Among 13 films that contain cadmium, we look for one whose ionisation energy comes to 5.11 eV, allowing 0.05 eV either way. We calculate the ionisation energy with PBEsol in VASP, one crystal at a time.

For each candidate, the band gap is already known from earlier calculations. The table that follows lists them.

| candidate | crystal structure | film | band gap (eV) |
|---|---|---|---|
| Cd2Pb3Se5(010) | C2/m | 9.0 Å | 0.9 |
| MgCd4Se4S(100) | Imm2 | 6.4 Å | 1.5 |
| CdHgS2(11-20) | R3m | 8.3 Å | 1.1 |
| MgZn2CdS4(11-20) | R3m | 9.8 Å | 2.3 |
| Cd3Te2S(10-10) | – | 12 Å, S at the surface | 1.0 |
| BaCd2Sb2(10-11) | P-3m1 | 7.3 Å | 0.6 |
| MgZnCdO3(11-20) | P3m1 | 8.3 Å | 1.2 |
| Cd2Hg3Te3Se2(100) | Imm2 | 9.0 Å | 0.7 |
| MgCd4Te3Se2(100) | I-4m2 | 9.0 Å | 1.4 |
| Zn2CdSe2S(11-20) | P3m1 | 4.0 Å | 2.3 |
| ZnCdTeS(110) | – | 9 Å, S at the surface | 1.1 |
| MnCdTeSe(11-20) | R3m | 4.4 Å | 0.6 |
| Cd4HgS5(11-20) | R3m | 8.3 Å | 1.4 |

Earlier calculations on films that contain cadmium show a trend that guides our choice: crystals of this kind with a larger band gap mostly have a higher ionisation energy.

1. We start with BaCd2Sb2(10-11), whose ionisation energy comes out as 3.78 eV.
2. Since the value is too low, a crystal with a larger band gap is chosen next. This is MgCd4Se4S(100), with 1.5 eV, and it gives 5.59 eV.
3. The result is above the target. Moving to a smaller band gap leads to CdHgS2(11-20), whose band gap is 1.1 eV. The calculation gives 5.77 eV.
4. With CdHgS2(11-20), the value went the wrong way, even though the rule of thumb suggested otherwise. This shows that the band gap alone does not decide the result. The search goes on. Since the value exceeds the target, the next candidate should have a smaller band gap. The calculation for Cd2Hg3Te3Se2(100), whose band gap is 0.7 eV, gives 5.09 eV.

We can stop here: this crystal meets the target of 5.11 eV.